The aim is to find the shear strain between [001] and [110] at which the mean nearest-neighbour distance of LiAl3 (Cu3Au type) reaches 2.85 Å, within 0.01 Å. This is determined by calculations with PBE in GPAW. Runs can be performed at 0, +2.25, +4.5 and +6.75 %, and at no other setting.

Starting at +6.75 %, the calculation returns 2.78 Å. The first run used the extreme setting at one end of the available range, and its value was already too low. Only settings on one side of it could therefore raise the value, and the next run used +2.25 %, which gave 2.83 Å. Linear estimation from the last two runs places the target near +0.5 %. The closest available setting, 0 %, gives 2.85 Å. With 2.85 Å at 0 %, the target of 2.85 Å is met. In total, three runs were made.